We want the ionisation energy of SiGe (zinc blende) to equal 4.667 eV, within 0.020 eV. The setting we vary is the thickness of a hydrogen-capped film with (110) faces. Each run is a revPBE calculation in Quantum ESPRESSO 7.5. The structures used here were not relaxed with the same method. They were relaxed beforehand with PBEsol. Only the following settings can be chosen for a run: 3.9, 5.9, 7.9 and 9.8 Å.

Our starting point is 7.9 Å. There the calculation gives 4.538 eV.

We are too low. A single run cannot show the right direction. The second run, at 9.8 Å, gives 4.474 eV.

That step took us away from the target. We turn around and try 3.9 Å. We get 4.941 eV.

Runs at 3.9 Å and 7.9 Å enclose the target. The next setting, 5.9 Å, sits between them. It yields 4.662 eV.

The result is close enough to the target of 4.667 eV. We can stop the search now.